Target: a transverse strain of −0.400 % for Li6Hf2O7 (C2/c), within 0.050 %. The strain along [100] under uniaxial stress is varied, and each run is calculated with PBE in VASP. Results can be obtained for -2.4, -1.2, +1.2 and +2.4 %, but not for intermediate or other settings.

A first run at −1.2 % gives 0.284 %.

As the value is too high and a crystal that is stretched in one direction usually shrinks across it, the next run uses +2.4 %. The result is −0.523 %.

Since the target falls between the runs at −1.2 % and +2.4 %, the next run is at +1.2 %, giving −0.271 %.

The target of −0.400 % lies between the results for +1.2 % and +2.4 %, which are neighbouring settings, yet neither result is within tolerance. The search ends without a match. The nearest result, −0.523 %, comes from +2.4 %. Linear interpolation places the target at about +1.8 %.

Summary of all runs in order of execution:

```
strain (%)  transverse strain (%)
−1.2                        0.284
2.4                        −0.523
1.2                        −0.271
```